### Finding the pressure that gives MgZrAl2O6 (R32) a target mean nearest-neighbour distance

Calculations with PET-OMat-S in UPET 0.3.1 are used to find out at which pressure the mean nearest-neighbour distance of MgZrAl2O6 (R32) equals 1.9210 Å, to within 0.0009 Å. Calculations are possible at 0, 1.5, 3, 4.5 and 6 GPa. Settings in between these values are not covered.

The first run, at 0 GPa, gives 1.9238 Å. So far the value is too high. It is known that pressure usually brings the atoms closer together, and this points to 3 GPa as the next setting. The run there returns 1.9146 Å. The last two results define a straight line that reaches the target at about 0.9 GPa. Since the closest setting available is 1.5 GPa, the next run uses it and gives 1.9191 Å. The search ends without a setting inside the tolerance. Between 0 GPa and 1.5 GPa, two adjacent settings, the result passes through 1.9210 Å, yet neither run is close enough. The nearer one is 1.5 GPa, giving 1.9191 Å, and a linear estimate puts the target at roughly 0.9 GPa.